We want the share of Te replaced by S at which the transverse speed of sound of CdTe (zinc blende) comes to 1.825 km/s, give or take 0.050 km/s. Calculations with Stillinger-Weber in LAMMPS should tell us. For this study, runs are limited to 0, 25, 50, 75 and 100 %, with nothing in between.

Our first run is at 75 %. It comes out at 2.548 km/s. Too high so far. One run is not enough to know which way to go, so a second one at 50 % follows, giving 2.193 km/s. From the last two runs, a linear estimate lands at about 24 %. The closest setting we can use is 25 %. Result: 2.021 km/s. The step helped but did not reach the target, so the next run goes further, to 0 %. It comes out at 1.843 km/s. The search ends here, since this is within the tolerance. Total: four runs.